A series of PBEsol calculations with FLEUR MaX-R8.1 was used to identify the pressure at which the Fermi velocity of ScRu (CsCl type) comes to 5.31 ×10⁵ m/s, within 0.02 ×10⁵ m/s. Calculations are available only at the following settings: 0, 2, 4, 6 and 8 GPa.

The search started at 8 GPa with a result of 5.48 ×10⁵ m/s. The first run used the extreme setting and returned a value that was too high. This left settings on a single side of it, of which 4 GPa was tried next. The result was 5.32 ×10⁵ m/s. The tolerance is thus satisfied, and the search terminates after two runs.